**A crystal with a chosen formation energy among crystals that contain lead**

Which of 13 crystals that contain lead has a formation energy of -0.450 eV/atom, within 0.050 eV/atom? Each candidate is calculated in turn. The calculations use rVV10 in the unnamed plane-wave code. The table below shows the volume per atom for each candidate. These values come from earlier calculations.

```
candidate       structure  volume per atom (Å³)
HfNiPbO4             I4mm                  13.1
HfPtPbO4             I4mm                  14.7
PbHCl2             P2_1/c                  26.2
GeSn2Pb5Te2Se6         Cm                  30.8
ScPbPI2             P-6m2                  39.0
Pb4SO3                 Pm                  23.0
SnPbTeSe               Pm                  32.6
PbSe                 Cmcm                  29.9
ZnPbTe2              P3m1                  37.5
ZnPbO2             P2_1/m                  17.2
SnPbO2              I-4m2                  19.7
LuPbAsI2            P-6m2                  43.6
SnPbSeS            Pmn2_1                  28.3
```

Earlier results cover crystals that contain lead. In them, a higher formation energy usually accompanies a larger volume per atom. That trend guides which candidate comes next.

1. The opening candidate is SnPbSeS, with a result of -0.570 eV/atom.
2. The result is below the target. So a crystal with a larger volume per atom comes next: GeSn2Pb5Te2Se6, at 30.8 Å³. It yields -0.417 eV/atom.

That is the crystal looked for. No further candidates are needed.